Among 12 crystals of the Cu3Au type, one is sought whose minimum optical phonon frequency lies within 2.00 cm⁻¹ of 78.98 cm⁻¹. Candidates are calculated one after the other, using SevenNet-l3i5 in SevenNet.

Earlier calculations provide these values of the volume per atom:

```
candidate  volume per atom (Å³)
ZnAg3                      17.2
Cu3Pd                      12.8
ZrNi3                      13.2
Cu3Pt                      12.9
YPt3                       17.6
ZnCd3                      20.9
HfCo3                      13.0
ZnAl3                      16.2
FePd3                      14.8
ZnNi3                      11.4
ScGa3                      17.5
Pd3Ru                      15.0
```

Within crystals of the Cu3Au type, the minimum optical phonon frequency is mostly lower where the volume per atom is larger. Earlier results show this trend. It guides which candidate comes next.

ZnAl3 is calculated first. It gives 81.73 cm⁻¹. The result is above the target. The next candidate should have a larger volume per atom. ZnAg3, at 17.2 Å³, gives 78.77 cm⁻¹. This crystal is the one sought. The search ends.